**Searching crystals of space group Pa-3 for a wanted maximum zone-centre phonon frequency without LO shift**

The question is which of 10 crystals of space group Pa-3 has a maximum zone-centre phonon frequency without LO shift of 238.2 cm⁻¹, within 10.0 cm⁻¹. The maximum zone-centre phonon frequency without LO shift is calculated for one candidate at a time with PBEsol in the unnamed code. The mean atomic mass of each candidate is already known and is listed below.

| candidate | mean atomic mass (u) |
|---|---|
| TiS2 | 37.33 |
| PtP2 | 85.68 |
| InAs | 94.87 |
| PtBi2 | 204.35 |
| SiO2 | 20.03 |
| InSb | 118.29 |
| RuS2 | 55.06 |
| PtSb2 | 146.20 |
| PtAs2 | 114.97 |
| RuTe2 | 118.76 |

For crystals of space group Pa-3, those whose mean atomic mass is higher have mostly had a maximum zone-centre phonon frequency without LO shift that is lower, according to earlier results. That guides which candidate comes next.

I start with PtSb2, which gives 193.5 cm⁻¹.

Too low, so I pick RuTe2, whose mean atomic mass is lower at 118.76 u. Its result is 234.8 cm⁻¹.

This is the crystal that was looked for, so the search ends here.